At which strain along [001] under uniaxial stress does the density of KNaAl2Te4 (I422) reach 4.403 g/cm³, within 0.008 g/cm³? Calculations with PBEsol in VASP 6.6.1 are used to answer this question. Calculations are available only at the following settings: -3, -1.5, 0, +1.5 and +3 %.

The first run, at +3 %, gives 4.304 g/cm³. It is well established that stretching a crystal usually lowers its density. As the current result was too low, the setting +1.5 % was the sensible next choice, and it returned 4.346 g/cm³.

A straight line through the last two runs reaches the target at about -0.5 %. The nearest available setting is 0 %, which gives 4.387 g/cm³. The step helped but fell short, so the setting is pushed on to -1.5 %, giving 4.426 g/cm³. No setting met the target. The results at -1.5 % and 0 %, which are neighbouring settings, bracket 4.403 g/cm³, yet neither lies within the tolerance. The closer of the two is 0 %, at 4.387 g/cm³, and a straight-line interpolation between them reaches the target near -0.6 %.